Out of 12 films with (110) faces, which one has an ionisation energy of 5.940 eV, within 0.100 eV? We calculate ionisation energy one candidate at a time with r2SCAN in GPAW. The table below collects the mean nearest-neighbour distance of the candidates, as found in earlier calculations.

```
candidate	crystal structure	film	mean nearest-neighbour distance (Å)
LiCl(110)	rock salt	9.0 Å	2.4594
AlP(110)	zinc blende	13.5 Å	2.3475
BN(110)	zinc blende	6.4 Å	1.5057
CaSe(110)	rock salt	8.3 Å	2.8575
SrCaPCl(110)	P4/mmm	15.2 Å	2.8775
ZnS(110)	zinc blende	3.8 Å	2.2407
BeS(110)	zinc blende	20.7 Å	2.0898
LiMgAs(110)	half-Heusler	11.0 Å	2.6226
BeSiAs2(110)	I-42d	11.3 Å	2.2653
SrTe(110)	rock salt	11.9 Å	3.2848
YN(110)	rock salt	8.6 Å	2.3228
AlAs(110)	zinc blende	12.1 Å	2.4392
```

Here's a helpful pattern: among films with (110) faces, the mean nearest-neighbour distance and the ionisation energy tend to move in opposite directions. A larger mean nearest-neighbour distance mostly means a lower ionisation energy.

First up is AlAs(110): 5.622 eV. Since the result is below the target, we pick AlP(110) with its smaller mean nearest-neighbour distance of 2.3475 Å. That gives 5.960 eV. This crystal fits, and the search ends after two runs.